Calculations with PBE+D3(BJ) in GPAW 26.7.0 are made, one candidate after another, to find which of 11 crystals of space group P-6m2 reaches a density of 9.4 g/cm³ within 0.1 g/cm³.

The mean atomic mass is already known for each candidate and is listed below:

| candidate | mean atomic mass (u) |
|---|---|
| WMoS4 | 68.01 |
| TaReW2Se8 | 113.88 |
| VW3Se4S4 | 87.22 |
| VReSe2S2 | 76.54 |
| TaMo2SnSe6S2 | 85.79 |
| TaAlO4 | 45.32 |
| VBiSe4 | 95.97 |
| ReSnSe2S2 | 87.83 |
| NbV3Se4S4 | 57.49 |
| Mo2TeSe3 | 92.74 |
| TaWTe2Se2 | 129.66 |

The selection is guided by a trend found earlier for crystals of space group P-6m2: those with a higher mean atomic mass tend to have a higher density. Starting with TaWTe2Se2, one obtains a density of 9.6 g/cm³. A lower mean atomic mass is called for, as the last value was too high. For VBiSe4, with a mean atomic mass of 95.97 u, the calculation gives 6.9 g/cm³. Being too low, this result points to a crystal with a higher mean atomic mass. The choice falls on TaReW2Se8 (113.88 u), which yields 9.4 g/cm³. The target is reached by TaReW2Se8, with 9.4 g/cm³. A total of three runs was needed.